**Which strain along [001] under uniaxial stress gives SiGe (Pmma) the wanted volume per atom**

The question here is which strain along [001] under uniaxial stress brings the volume per atom of SiGe (Pmma) to 21.37 Å³, within 0.02 Å³. I ran Tersoff in LAMMPS to find it. The available runs cover 0, +1.2, +2.4 and +3.6 % and nothing in between.

I start at 0 % and get 21.27 Å³. With the value too low, I used what is known from physics: stretching a crystal usually gives it more volume. That pointed me to +1.2 %, and the run gave 21.38 Å³. That is close enough, so no further runs were needed.